### Which isotropic strain gives BN (zinc blende) the minimum direct gap we want?

Using r2SCAN in the unnamed code, I look for the isotropic strain at which the minimum direct gap of BN (zinc blende) equals 9.12 eV, within 0.02 eV. For this exercise, runs are possible at 0, +0.5, +1.5, +2, +2.5 and +3 % only.

The first calculation is at +2.5 %. It gives 9.21 eV. I am above the target and do not yet know in which direction to go. At +1.5 % I get 9.36 eV. A straight line through the last two runs reaches the target at about +3.10 %. The nearest setting available is +3 %, and it gives 9.13 eV. That is close enough to 9.12 eV, and the search ends.